The question here is at which biaxial strain in the (100) plane the density of RbGa3 (I-4m2) reaches 4.59 g/cm³, within 0.01 g/cm³. Calculations with PBE in GPAW answer it. One thing to be aware of is that the setting cannot be varied freely. Runs are possible at -2.4, -1.2, 0, +1.2 and +2.4 % and at no other values.

At 0 %, the starting point, the result is 4.66 g/cm³. The current result is too high, and stretching a crystal usually lowers its density. Putting those two together, the next setting to try was +2.4 %. It gave 4.53 g/cm³. A straight line through the last two runs reaches the target at about +1.3 %. The nearest setting available is +1.2 %, which gives 4.59 g/cm³. This result is within the tolerance, which ends the search.